# Search over the pressure for a desired Fermi velocity of ErGa3 (Cu3Au type)

The target is a Fermi velocity of 1.22 ×10⁵ m/s for ErGa3 (Cu3Au type), to within 0.01 ×10⁵ m/s. Runs with PBEsol in VASP at different values of the pressure are used to locate it. The calculations are restricted to the following settings: 0, 5, 10 and 15 GPa.

Starting at 0 GPa, we obtain 1.36 ×10⁵ m/s. Since the value from the first run is too high and that run already used the end of the range, every remaining candidate lies on one side. The next candidate, 10 GPa, gives 1.24 ×10⁵ m/s. Going further in the same direction, to 15 GPa, gives 1.22 ×10⁵ m/s. This is within the tolerance, and the search ends with three runs in total.